Biaxial strain in the (0001) plane as a control on the maximum zone-centre phonon frequency without LO shift of LiMg7 (P-6m2)

Which biaxial strain in the (0001) plane gives LiMg7 (P-6m2) a maximum zone-centre phonon frequency without LO shift of 227.41 cm⁻¹, within 1.00 cm⁻¹? We answer this with CHGNet 0.3.0 calculations in the chgnet package. The answer has to come from a fixed set of settings, because runs are possible only at -0.5, 0, +0.5 and +1 %.

We begin at -0.5 %, which gives 205.08 cm⁻¹. Our first choice is the setting at one end of the range, and the result is too low. Only one side is left to search. We continue with +0.5 %, which gives 220.00 cm⁻¹. If we draw a straight line through the last two results, it hits the target near +1.00 %. At +1 %, the nearest setting, we obtain 228.02 cm⁻¹. This is within the tolerance, so the search stops here.